This section searches for the pressure that gives AlB7P8 (Pmm2) a lattice parameter a of 3.2846 Å, with a tolerance of 0.0010 Å. All runs use rev-vdW-DF2, as implemented in Quantum ESPRESSO. Calculations are available only at 0, 1, 2 and 4 GPa.

The search begins at 0 GPa, with a result of 3.2926 Å. It is known that pressure usually shortens the lattice parameters. With the value so far too high, the search moves to 1 GPa, which yields 3.2852 Å. With 3.2852 Å at 1 GPa, the target of 3.2846 Å is met after two runs.